### Finding the pressure that gives InBP2 (R3m) its target density of states at the Fermi level

At which pressure does the density of states at the Fermi level of InBP2 (R3m) hit 0.12 states/eV per atom, within 0.01 states/eV per atom? We find out by running PBEsol calculations in GPAW. The settings available for runs are 0, 1.5, 3, 4.5 and 6 GPa, and only those.

We start at 4.5 GPa and get 0.19 states/eV per atom. That is too high, and one run does not show which way to move, so the second run goes at 3 GPa. It gives 0.15 states/eV per atom. From the last two runs, a linear estimate lands at about 1.9 GPa. The closest setting we can use is 1.5 GPa. Result: 0.12 states/eV per atom. Close enough to the target of 0.12 states/eV per atom, so we are done after three runs.

The table below lists every run from this memo in the order it was carried out.

```
pressure (GPa),DOS at the Fermi level (states/eV per atom)
4.5,0.19
3,0.15
1.5,0.12
```